# Control of the density of Hf2PdH2 (I4/mmm) by biaxial strain in the (001) plane

We determine, with PBE in VASP 6.6.1, the biaxial strain in the (001) plane at which Hf2PdH2 (I4/mmm) attains a density of 12.32 g/cm³ to within 0.02 g/cm³. Calculations are available only at -1.5, 0, +1.5 and +3 %.

The first run, at 0 %, gives 12.26 g/cm³.

The current value is too low, and stretching a crystal usually lowers its density. The search therefore moves to -1.5 %, with 12.37 g/cm³.

No available setting reaches the target of 12.32 g/cm³ within tolerance. The results for the neighbours -1.5 % and 0 % lie on either side, with -1.5 % closest at 12.37 g/cm³. A straight line between them meets the target at about -0.8 %.